Unnamed-code calculations with PBE guide the search. The target is a volume per atom of 14.655 Å³ for Zr4Co7Ge6 (Im-3m), within 0.040 Å³. We vary the biaxial strain in the (111) plane. We can run the calculation only at 0, +1.2, +2.4 and +3.6 %.

At 0 % the calculation gives 14.398 Å³. Our current result is too low. Because stretching a crystal usually gives it more volume, we choose +1.2 % next. That run gives 14.648 Å³. This meets the target of 14.655 Å³. The search ends.